## Biaxial strain in the (0001) plane as a control parameter for the volume per atom of AlIn3As3N (P3m1)

This section describes a search for the biaxial strain in the (0001) plane that brings the volume per atom of AlIn3As3N (P3m1) to 23.98 Å³, with a tolerance of 0.06 Å³. All runs use TM in VASP. Only the settings -1.2, 0, +1.2 and +2.4 % are available for runs.

Starting at 0 %, the first result is 23.26 Å³. Because stretching a crystal usually gives it more volume and the current value is too low, +1.2 % is chosen for the next run. It yields 23.62 Å³.

A straight line through the last two runs reaches the target at about +2.4 %. The nearest available setting, +2.4 %, is used next and gives 23.98 Å³. This result is accepted as within the tolerance, and the search is concluded.